## Picking out one of the yttrium-doped crystals that contain oxygen by its change in volume per atom

The aim is to find, among 11 yttrium-doped crystals that contain oxygen, a crystal whose change in volume per atom is 2.106 % to within 0.200 %. Each candidate is calculated in turn with MACE-MPA-0 using MACE.

Earlier calculations already give the distance to the site's neighbours for every candidate, as listed here:

```
candidate  crystal structure                     defect  mean distance to neighbours (Å)
LaMg2TaO6                R-3  Y-doped, cell of 40 atoms                             2.32
ZrHfO4                I4_1/a  Y-doped, cell of 24 atoms                             2.30
MgO2                    Pa-3  Y-doped, cell of 48 atoms                             2.27
CaCuO2                P4/mmm  Y-doped, cell of 32 atoms                             2.44
HfSnO4                  Cmmm  Y-doped, cell of 24 atoms                             2.25
BaTiO3                  P4mm  Y-doped, cell of 40 atoms                             2.80
LuPO4               I4_1/amd  Y-doped, cell of 36 atoms                             2.35
ScAl2InO6                 R3  Y-doped, cell of 40 atoms                             2.30
CaSc2SnO6                 R3  Y-doped, cell of 40 atoms                             2.27
KSrVO4                  Pnma  Y-doped, cell of 28 atoms                             2.51
Sc6TeO12                 R-3  Y-doped, cell of 38 atoms                             2.27
```

In earlier results for yttrium-doped crystals that contain oxygen, those with a larger distance to the site's neighbours have mostly had a smaller change in volume per atom, and this guides the choice here. The search begins with Y-doped BaTiO3, for which the change in volume per atom is -0.639 %. That is too low, so the next candidate should have a distance to the site's neighbours that is smaller: Y-doped KSrVO4, with 2.51 Å. It gives 0.122 %. The value falls short, so the next choice is Y-doped LaMg2TaO6, whose distance to the site's neighbours of 2.32 Å is smaller. Its result is -1.338 %. This is a step away from the target for Y-doped LaMg2TaO6, which the rule of thumb did not predict, so the distance to the site's neighbours is not the whole story. The search continues with the remaining candidates. Being too low, this calls for a candidate with a distance to the site's neighbours that is smaller. Y-doped MgO2, at 2.27 Å, gives 1.969 %. This is the one we were after, which ends the search after four runs.